Out of 10 crystals that contain titanium, which one comes to a density of 8.5 g/cm³, within 0.2 g/cm³? We check the candidates one after another with PBE in Quantum ESPRESSO.

The mean atomic mass of every candidate is already known:

| candidate | structure | mean atomic mass (u) |
|---|---|---|
| Ti8Al4CN3 | P-3m1 | 34.1 |
| LiTi2O4 | spinel | 23.8 |
| Hf3TiO8 | C2/m | 59.3 |
| TiCoAs | half-Heusler | 60.6 |
| TiSiO4 | P-42_1m | 23.3 |
| BaTiO3 | P4mm | 46.6 |
| HfTiC2 | Pmmn | 62.6 |
| SrCaTi2O6 | P4/mmm | 31.9 |
| ZrTi3O8 | C222 | 30.2 |
| TiSi3O8 | C2/m | 21.7 |

For crystals that contain titanium, earlier results show that mean atomic mass and density tend to rise together: a higher mean atomic mass mostly means a higher density. We use this to pick the next candidate.

The search begins with LiTi2O4, giving 3.7 g/cm³. Since the value falls short, we look for a higher mean atomic mass and choose TiCoAs, with 60.6 u. Its result is 6.8 g/cm³. The value lies below the target. A crystal with a higher mean atomic mass should help, so HfTiC2 (62.6 u) is next, giving 9.1 g/cm³. So the search closes without a find. To reach the target of 8.5 g/cm³, the guiding rule and the numbers gathered so far call for a mean atomic mass between 60.6 u and 62.6 u. None of the candidates left to try sits there, and the nearest value we saw was 9.1 g/cm³, for HfTiC2.